Search over biaxial strain in the (110) plane for a target density of SrTaO3 (cubic perovskite)

At which biaxial strain in the (110) plane does the density of SrTaO3 (cubic perovskite) come to 7.97 g/cm³? The tolerance is 0.02 g/cm³. Runs are done with AM05 in SIESTA. The available settings are 0, +1.5, +3 and +4.5 %. No others can be run.

The first run is at 0 %. It gives 8.09 g/cm³.

Current value: too high. Since stretching a crystal usually lowers its density, the search moves toward +3 %. The run at +3 % gives 7.83 g/cm³.

By a straight line through the last two results, the target lies near +1.4 %. +1.5 % is the closest setting available. It yields 7.96 g/cm³.

The value is within the tolerance. The target was 7.97 g/cm³. Runs made: three runs.